Which of 12 films with (11-20) faces has an electron affinity of 1.60 eV, to within 0.08 eV? To answer this, the electron affinity is calculated for one candidate at a time, with RPBE in GPAW. Before these calculations, the structures were relaxed with PBE.

Earlier calculations give the band gap for every candidate, as set out in the following table.

```
candidate         crystal structure                    film  band gap (eV)
GaInN2(11-20)                     –  7 Å, Ga at the surface           0.85
AlIn2AsP2(11-20)               P3m1                   8.3 Å           1.49
GaInAsN(11-20)                 P3m1                   7.4 Å           0.31
AlGaB2N4(11-20)                P3m1                   4.3 Å           1.57
Cd2AsCl(11-20)                 P3m1                   9.0 Å           0.86
SiSnC2(11-20)                P6_3mc                   6.7 Å           0.57
TiSiC2(11-20)                  P3m1                   6.5 Å           0.81
Ga2PN(11-20)                   P3m1                   7.1 Å           1.13
ScInN2(11-20)                     –  7 Å, Sc at the surface           1.35
Li2ClF(11-20)                  P3m1                  10.7 Å           5.65
GaCuPCl(11-20)                  R3m                   7.7 Å           1.87
Al2PN(11-20)                    R3m                   6.9 Å           1.43
```

Since earlier results for films with (11-20) faces show the electron affinity mostly to be smaller when the band gap is larger, the candidates are chosen with this in mind.

1. Starting with Al2PN(11-20), we obtain an electron affinity of 3.79 eV.
2. The result is above the target. We therefore move to a larger band gap and take Li2ClF(11-20) (5.65 eV), which gives 1.59 eV.

This crystal is therefore the one we were looking for, and no further candidates need checking.